At which biaxial strain in the (0001) plane does the mean nearest-neighbour distance of Ga6PN5 (P3m1) come to 1.9833 Å, within 0.0004 Å? Calculations with PET-MAD-S 1.6, run in UPET, are used to find out. Results can only be obtained for 0, +1, +2 and +3 %.

The search begins at +1 %, which gives 1.9794 Å. At this stage the result is too low. It is known that stretching a crystal usually moves its atoms apart, so the search moved to +3 %, which gave 1.9834 Å. That is close enough to the target of 1.9833 Å, and the search stops after two runs.